# Search among crystals of 5 elements for a target band gap

A search was made among 8 crystals of 5 elements for a band gap of 0.9 eV, within 0.1 eV, with each candidate calculated in turn using PW91 in SIESTA 5.4.2.

Values of the mean nearest-neighbour distance for each candidate were available from earlier calculations and are listed in the following table.

| candidate | structure | mean nearest-neighbour distance (Å) |
|---|---|---|
| SrHfTiPbO6 | Pmm2 | 2.085 |
| BaSrHfTiO6 | Pmm2 | 2.132 |
| BaSrH3NO6 | P-6 | 1.376 |
| Cs2HgPdI3Cl3 | Fmm2 | 2.797 |
| Y4NbBi2SbO14 | C2/m | 2.136 |
| ZnCu2SnSe2S2 | P-4 | 2.381 |
| SrCaHfTiO6 | Pmm2 | 2.055 |
| Al2GaInSbAs3 | P2_1 | 2.542 |

Earlier results for crystals of 5 elements showed that those with a larger mean nearest-neighbour distance mostly had a smaller band gap, and this guided the choice of candidates. The first calculation, for BaSrHfTiO6, yielded 2.4 eV. Being too high, the result led to the choice of Cs2HgPdI3Cl3, a crystal with a larger mean nearest-neighbour distance of 2.797 Å, which yielded 0.9 eV. The value agreed with the target of 0.9 eV, so this crystal was taken as the one sought.